Searching among point defects in crystals that contain silicon for a chosen substitution energy

Suppose we need a crystal with a substitution energy of 7.33 eV, within 0.20 eV, and we have 10 point defects in crystals that contain silicon to choose from. The substitution energy is calculated with PBEsol in VASP 6.6.1, one candidate at a time. Earlier calculations have already provided the change in volume per atom for every candidate, as shown in the table below.

```
candidate  crystal structure                                                                defect  change in volume (%)
CoCuSi4                 R-3m  Ge-doped, +4.5% biaxial strain in the (0001) plane, cell of 24 atoms                   0.4
SiCO4                 I4_1md                                            As-doped, cell of 24 atoms                   4.0
Si                       R-3                                            Al-doped, cell of 32 atoms                   0.3
Zr4Co7Si6              Im-3m                                            Hf-doped, cell of 34 atoms                  −0.2
ZrTiMoSi6                 P2                                            Hf-doped, cell of 36 atoms                  −0.3
CaMgSi2O6               C2/c                                            Cu-doped, cell of 40 atoms                   0.2
LaIrSi3                 I4mm                                            As-doped, cell of 25 atoms                   0.9
Zr2HfSiO8                I-4                                            Ga-doped, cell of 48 atoms                   0.8
MgZnSi2O6                 R3                                            Ag-doped, cell of 40 atoms                   1.9
SiGe2SnO8               C2/m                                            Al-doped, cell of 48 atoms                  −1.7
```

A helpful pattern comes from earlier results for point defects in crystals that contain silicon: when the change in volume per atom is larger, the substitution energy is mostly higher too. We use this to decide where to look.

1. A first calculation for Al-doped SiGe2SnO8 gives −2.47 eV.
2. Since the result is too low, the next candidate should have a larger change in volume per atom. As-doped SiCO4, at 4.0 %, gives 7.33 eV.

This crystal therefore meets the target of 7.33 eV within the tolerance, and the search stops after two runs.